We seek the biaxial strain in the (100) plane for which the calculated volume per atom of Ba2TiPbO6 (Amm2) equals 15.62 Å³ within 0.05 Å³. All runs use SevenNet-l3i5 in SevenNet. For this question, the available settings are 0, +1.2, +2.4 and +3.6 % only.

The first run, at +2.4 %, gives 15.76 Å³. So far the value is too high. It is known that stretching a crystal usually gives it more volume. The search therefore moves to +1.2 %, with the result 15.51 Å³. The target of 15.62 Å³ falls between the results of two adjacent settings, +1.2 % and +2.4 %. Both miss the tolerance. The nearer result belongs to +1.2 % and is 15.51 Å³. On a straight line between the two results, the target is reached at about +1.7 %.